We look among 15 crystals that contain caesium for a volume per atom of 29.022 Å³ within 0.900 Å³, calculating one candidate after another with PBEsol in VASP 6.6.1. Each candidate's mean atomic mass is known beforehand and given below.

```
candidate	structure	mean atomic mass (u)
CsLiS	P4/nmm	57
CsLaSn2O6	P4/mmm	61
Cs3RbO2	Pn-3m	86
Cs2Pd2PtS4	Fmmm	89
Cs2PdBr4	P4/mmm	99
CsInSe2	I4/mcm	101
Cs2IF	P4/mbm	103
CsKMgTe2	P-4m2	90
CsNaBeF4	P6_3	34
CsCl	P6_3/mmc	84
CsRbZn2Br6	P-6m2	83
Cs2HgBiCl6	P4/mmm	89
CsRb7O4	R3m	66
Cs2SiS4	C2/m	60
Cs3Mg3Br5Cl4	P-1	68
```

The choice is guided by earlier results for crystals that contain caesium: a higher mean atomic mass mostly means a larger volume per atom.

1. Start with CsCl: 50.539 Å³.
2. The result is too high. CsNaBeF4, with the lower mean atomic mass of 34 u, follows and gives 17.745 Å³.
3. A linear estimate places the target near a mean atomic mass of 51 u. Of the remaining candidates, CsLiS (57 u) is closest and yields 25.062 Å³.
4. A straight line through the last two results puts the target at a mean atomic mass of about 69 u. Nearest among those left is Cs3Mg3Br5Cl4 (68 u), which gives 29.309 Å³.

So this crystal is the one sought.